## Exercise: finding a target Debye temperature among crystals of space group Amm2 that contain tin

In this exercise, the Debye temperature of 14 crystals of space group Amm2 that contain tin is calculated one candidate at a time, using PET-OMat-S in UPET 0.3.1, until one comes within 6.0 K of 186.2 K.

From previous calculations we already know the mean nearest-neighbour distance of each candidate. These values are collected in the following table.

| candidate | mean nearest-neighbour distance (Å) |
|---|---|
| CuAuPt4Sn2 | 2.7804 |
| Th3Co3Sn2Pb | 2.8211 |
| NiCu2Sn | 2.5964 |
| Cu2AgSn | 2.7232 |
| Ca2GeSn | 2.9744 |
| Ni2CuSn | 2.5695 |
| NiCu2Ag3Sn2 | 2.7379 |
| CuAg3Au2Sn2 | 2.8683 |
| La2Zn6Ge2Sn | 2.7003 |
| Cu3Ag3Sn2 | 2.7523 |
| Si5GeSn2 | 2.4415 |
| NiAgPdSn | 2.6817 |
| Cu4Hg2GeSnS8 | 2.3524 |
| Si5Sn3 | 2.4879 |

In earlier results for crystals of space group Amm2 that contain tin, crystals with a larger mean nearest-neighbour distance have usually had a lower Debye temperature. The search makes use of this trend. We start with CuAg3Au2Sn2. Its Debye temperature is calculated to be 127.7 K. The value lies below the target, and the next choice is therefore Cu2AgSn, with a smaller mean nearest-neighbour distance of 2.7232 Å. Its result is 207.6 K. The last two results, joined by a straight line, point to a mean nearest-neighbour distance near 2.7621 Å. We therefore try Cu3Ag3Sn2 (2.7523 Å), the nearest remaining candidate, and obtain 184.8 K. The result for Cu3Ag3Sn2, 184.8 K, is close enough to 186.2 K, and the search ends after three runs.